## Finding the biaxial strain in the (001) plane at which CeO2 (fluorite) reaches a target volume per atom

The volume per atom of CeO2 (fluorite) should come to 13.248 Å³, within 0.020 Å³. Calculations in VASP with PBEsol show at which biaxial strain in the (001) plane this happens. Runs are possible only at 0, +0.75, +1.5 and +2.25 %.

The first try uses 0 % and yields 13.105 Å³. Because stretching a crystal usually gives it more volume, a value that is too low calls for a step toward +0.75 %. That run yields 13.242 Å³. The result is close enough to the target of 13.248 Å³. The search stops here.